This section seeks the strain along [0001] under uniaxial stress that brings the volume per atom of Ti2NbN3 (P-3m1) to 10.020 Å³, within 0.006 Å³. The calculations are done with PBE in Quantum ESPRESSO 7.5. Within this work, runs are possible at -1.5, -0.75, 0, +0.75 and +1.5 % and at no other settings.

A first run is made at 0 % and gives 9.989 Å³. It is known that stretching a crystal usually gives it more volume. With the present value too low, the next run therefore uses +1.5 %, which yields 10.046 Å³.

The last two runs, joined by a straight line, place the target at about +0.82 %. At +0.75 %, the nearest setting to that, the result is 10.018 Å³. Since this result is close enough to the target of 10.020 Å³, the search ends.